Finding the share of Zn replaced by Mg at which ZnSe (zinc blende) reaches a target Debye temperature

At which share of Zn replaced by Mg does the Debye temperature of ZnSe (zinc blende) reach 231.64 K, within 3.00 K? This question is answered by calculations with PET-OMAD-S in UPET. Only the settings 0, 25, 50, 75 and 100 % can be used in the calculations.

We begin at 50 % and obtain 245.40 K. The value is above the target, and one run alone does not indicate the direction of change. A second run at 0 % gives 269.50 K. The last two runs suggest, by a linear estimate, a setting of about 79 %. The closest one available is 75 %, and it yields 232.60 K. With this value the target of 231.64 K is met within the tolerance, and the search is finished.